Minimum direct gap of Zr3TiO8 (I-42m) as a function of biaxial strain in the (001) plane

We want to know the biaxial strain in the (001) plane at which Zr3TiO8 (I-42m) has a minimum direct gap of 3.54 eV, to within 0.01 eV. The runs below were done with HLE17 in VASP. Before these calculations, all structures had been relaxed with HSE06. Results can be looked up for the settings -0.8, 0, +0.8 and +1.6 %, but not for any intermediate setting.

At 0 %, the first run gives 3.59 eV. The result is above the target. A single run does not tell us the direction, so a second one follows at -0.8 %, giving 3.64 eV. A linear estimate from the last two runs puts the target near +0.80 %. We use the closest available setting, +0.8 %, and get 3.54 eV. With this result the target of 3.54 eV is met, and the search ends.